We seek the biaxial strain in the (110) plane at which AlAgTe2 (I-42d) has a band gap of 1.10 eV, to within 0.01 eV, and determine it with PBEsol calculations in the unnamed code. For this question the available settings are -1.6, -0.8, 0, +0.8 and +1.6 %, and the answer must be drawn from among them.

A first calculation at −1.6 % yields 1.16 eV.

The first run used a setting at one end of the available range, and its value came out too high. Only the settings on one side of it therefore remain, and the next is −0.8 %, which gives 1.13 eV.

A straight line through the last two runs reaches the target at about 0.00 %. The nearest setting available is 0 %, which gives 1.10 eV.

This lies within the tolerance of the target, so the search ends after three runs.